Picking out a crystal of wanted effective hole mass from crystals that contain hafnium

Which of 12 crystals that contain hafnium has an effective hole mass of 1.29 mₑ, within 0.08 mₑ? We calculate the effective hole mass one candidate at a time with r2SCAN in the unnamed code.

From earlier calculations, the band gap of every candidate is already known:

```
candidate              band gap (eV)
HfRhBi (half-Heusler)          0.520
HfGeS4 (I4_1/a)                0.350
Ba3HfSn2O9 (P4/mmm)            2.265
ZrHfTi2O8 (Cmm2)               2.709
HfAlCN (P3m1)                  0.364
HfCdN2 (I4_1/amd)              0.995
HfSiSn2O8 (Cmmm)               2.991
Sr4Hf3O10 (I4/mmm)             4.302
HfSn3O8 (P-42m)                2.480
HfCd2SnO6 (R3)                 2.596
HfGeO4 (P2_1/c)                3.326
Zr4HfO10 (R-3m)                3.909
```

For crystals that contain hafnium, earlier results mostly pair a larger band gap with a larger effective hole mass. Candidates are picked with this in mind. The first candidate is HfGeO4, with an effective hole mass of 1.91 mₑ. The value lies above the target. Next is HfSn3O8, whose band gap of 2.480 eV is smaller, and it gives 1.31 mₑ. With this result, the crystal that was looked for is found after two runs.